This section looks for the biaxial strain in the (001) plane at which the volume per atom of PtW3 (Pm-3n) comes to 16.239 Å³ (to within 0.030 Å³). The calculations use r2SCAN in VASP 6.6.1. Calculations can be run only at the following settings: -1, 0, +1 and +2 %.

A first calculation at 0 % yields 15.755 Å³.
The value so far is too low. Since stretching a crystal usually gives it more volume, the next setting to try is +1 %, which gives 15.984 Å³.
The last two points, joined by a straight line, reach the target at about +2.1 %. The closest available setting, +2 %, gives 16.218 Å³.
The value lies inside the tolerance, so the search finishes with three runs.